How the biaxial strain in the (001) plane can be chosen to give ZrTiSe4 (P2/m) a set volume per atom

The question for ZrTiSe4 (P2/m) is this: at which biaxial strain in the (001) plane does its volume per atom come to 23.1 Å³, within 0.1 Å³? Calculations with rVV10 in the unnamed code will tell us. In answering this, we are restricted to the settings at which a run can be made, namely -3, -2, -1 and 0 %.

The first run, at 0 %, gives 24.2 Å³.

We know that stretching a crystal usually gives it more volume. With the current value too high, this points us toward -2 %, and the run there gives 23.5 Å³.

Fitting a straight line to the last two points, we expect the target at about -3.1 %, so the next run is at -3 %, the nearest available setting. It yields 23.1 Å³.

That falls within the tolerance, so no further runs are needed, and the search is complete after three runs.